Finding a target band gap among films with (100) faces

The task is to find, among 13 films with (100) faces, a crystal whose band gap is 2.410 eV within 0.200 eV. I run r2SCAN+D3(BJ) in the unnamed code for one candidate after another. From earlier calculations I already know the mean nearest-neighbour distance of every candidate:

| candidate | crystal structure | film | mean nearest-neighbour distance (Å) |
|---|---|---|---|
| BaBiClO2(100) | Cmcm | 11.6 Å | 2.43 |
| SrO2(100) | Cmcm | 5.2 Å | 1.82 |
| HfO2(100) | P4_2/nmc | 8.9 Å | 2.05 |
| Sr2Cu3O5(100) | Cmmm | 7.8 Å | 1.99 |
| Li2Mg(100) | Cmcm | 7.3 Å | 2.80 |
| InAu3Sb2(100) | I4/mmm | 7.9 Å | 2.76 |
| Zn4CdTe4Se(100) | Imm2 | 8.6 Å | 2.54 |
| BaCu2As2(100) | I4/mmm | 6.3 Å | 2.55 |
| Ga2O3(100) | Pbcn | 11.0 Å | 1.90 |
| Zr2SiGe(100) | Pmn2_1 | 7.6 Å | 2.58 |
| CdSO4(100) | Pmn2_1 | 16.3 Å | 1.60 |
| KLaHf2O6(100) | I-42m | 8.5 Å | 2.12 |
| Cu2PS4(100) | I-42m | 13.3 Å | 2.10 |

I choose the candidates using a trend from earlier results: among films with (100) faces, the band gap is mostly smaller where the mean nearest-neighbour distance is larger.

Starting with KLaHf2O6(100), I find 4.146 eV.

Since the value is too high, I move to Zn4CdTe4Se(100), whose mean nearest-neighbour distance is larger at 2.54 Å. The result is 2.196 eV.

Since the value is too low, I move to BaBiClO2(100), whose mean nearest-neighbour distance is smaller at 2.43 Å. The result is 2.294 eV.

This is the crystal I was after, which ends the search.